A survey of films with (11-20) faces for a chosen surface energy

Which of 10 films with (11-20) faces has a surface energy of 1.91 J/m², within 0.07 J/m²? The surface energy is determined for one candidate at a time with UPET 0.3.1 using PET-OMAD-S.

As a starting point, the mean nearest-neighbour distance of every candidate is available from earlier calculations, and these values are given in the following table.

```
candidate          crystal structure    film  mean nearest-neighbour distance (Å)
ZnHgO2(11-20)                   P3m1   6.8 Å                                 1.94
TiSiC2(11-20)                 P6_3mc   8.0 Å                                 1.89
MgHfIn2O6(11-20)               P-3m1   7.0 Å                                 2.03
Ti4CN3(11-20)                   R-3m   6.0 Å                                 1.99
Hg2AsI(11-20)                    R3m   6.7 Å                                 2.59
Pd2Ir2SiGe(11-20)               P3m1   6.2 Å                                 2.43
LuCuS2(11-20)                   P3m1   3.8 Å                                 2.29
MgO(11-20)                  wurtzite   6.6 Å                                 1.93
NaBiS2(11-20)                   R-3m  12.2 Å                                 2.66
MgGeSb2(11-20)                  P3m1   8.9 Å                                 2.64
```

Since earlier results for films with (11-20) faces show that those with a larger mean nearest-neighbour distance mostly have a lower surface energy, the mean nearest-neighbour distance of each candidate offered a guide to where its surface energy would lie. The first calculation, for LuCuS2(11-20), returns 0.57 J/m². Too low a result leads next to TiSiC2(11-20), whose mean nearest-neighbour distance of 1.89 Å is smaller, and the calculation gives 1.91 J/m². As this result meets the target within the tolerance, this crystal is the one being looked for, and the search was complete after two runs.